### Search among crystals of space group P1 for a given band gap

This search covers 16 crystals of space group P1. The target band gap is 2.34 eV, within 0.20 eV. Candidates are calculated one after the other with LDA in VASP 6.6.1. For each candidate, earlier calculations provide the volume per atom. These values are listed below.

```
candidate       volume per atom (Å³)
ScAlGa2In2N6                    12.6
Zn4Si3GeN8                      10.3
Hf4SO7                          11.5
Y2AlGa2InN6                     13.3
AlInCu2SeS3                     19.6
Mg3Zn5Te2Se6                    24.5
Mg4SiGe3N8                      11.2
ScAl6Ga3In2P12                  21.1
Ga4B2Sb3P3                      19.7
SrCa3Zn2W2O12                   11.5
CsZnBAsPO8                      14.1
Zn4SiGe3N8                      10.8
TaGaO4                          13.9
ZrSi2GeN4O2                     13.4
Al2In10Sb10AsP                  31.5
Mg3ZnTeSe3                      26.0
```

For crystals of space group P1, earlier results link volume per atom and band gap. A larger volume per atom mostly comes with a smaller band gap. The choice below follows this. Run 1 is for Ga4B2Sb3P3. It gives 0.00 eV. This is too low. The next choice is Zn4Si3GeN8, whose volume per atom is smaller, at 10.3 Å³. It gives 3.30 eV. A linear estimate places the target near a volume per atom of 13.0 Å³. The next candidate is Y2AlGa2InN6 (13.3 Å³), the closest of those remaining, with a result of 2.32 eV. It matches 2.34 eV within the tolerance. The search ends with this crystal.